## Which strain along [110] under uniaxial stress gives MgAlHC (P4/mmm) the wanted transverse strain

The question was at which strain along [110] under uniaxial stress the transverse strain of MgAlHC (P4/mmm) reached -0.421 %, within 0.050 %. We answered it with PBEsol calculations in Quantum ESPRESSO. The answer had to come from runs at -1.5, -0.75, +0.75 and +1.5 %. Those were the only settings allowed.

A first run at -1.5 % came out at 0.480 %. We had a value that was too high. The physics was clear: a crystal that is stretched in one direction usually shrinks across it. So -0.75 % came next. Its result was 0.234 %.

We drew a straight line through the last two results. It hit the target near +1.25 %. We ran the closest setting, +1.5 %, and got -0.447 %. That met the tolerance. The search was over after three runs.

The runs were as follows, in order.

```json
[
  {"strain (%)": -1.5, "transverse strain (%)": 0.480},
  {"strain (%)": -0.75, "transverse strain (%)": 0.234},
  {"strain (%)": 1.5, "transverse strain (%)": -0.447}
]
```